A crystal with a wanted ionisation energy among films that contain aluminium

Using VASP 6.6.1 and PBEsol, the ionisation energy of 13 films that contain aluminium is calculated candidate by candidate until one reaches 7.38 eV within 0.10 eV. Before these calculations, all structures were relaxed with a different method, PBE.

Here are the candidates together with their band gap, taken from earlier calculations.

| candidate | crystal structure | film | band gap (eV) |
|---|---|---|---|
| GaAlSb2(11-20) | R3m | 13.2 Å | 0.616 |
| AlIn4As5(010) | Cm | 8.6 Å | 0.928 |
| Al2PN(11-20) | P3m1 | 7.0 Å | 1.466 |
| YAl3N4(100) | C2/m | 9.9 Å | 1.179 |
| LiAlO2(11-20) | R-3m | 4.2 Å | 2.482 |
| AlHO2(110) | Pnma | 4.1 Å | 3.923 |
| YSc2AlN4(010) | C2/m | 8.0 Å | 0.929 |
| Al2GaIn2P5(11-20) | R3m | 4.0 Å | 1.990 |
| AlGa2SbAs2(11-20) | P3m1 | 10.4 Å | 0.684 |
| Al2CS(11-20) | R-3m | 6.4 Å | 0.436 |
| Al2O3(10-11) | R-3c | 7.9 Å | 3.556 |
| AlCuS2(110) | I-42d | 5.7 Å | 1.109 |
| AlInSbAs(11-20) | R3m | 4.4 Å | 1.483 |

Earlier results for films that contain aluminium show that those with a larger band gap mostly have a higher ionisation energy. This guides the choice of the next candidate.

To start, we take Al2CS(11-20), which gives 4.73 eV. To bring the value up, the next candidate has a larger band gap: Al2O3(10-11) (3.556 eV). It returns 7.37 eV. Here we have found the crystal in question, and no further run is needed.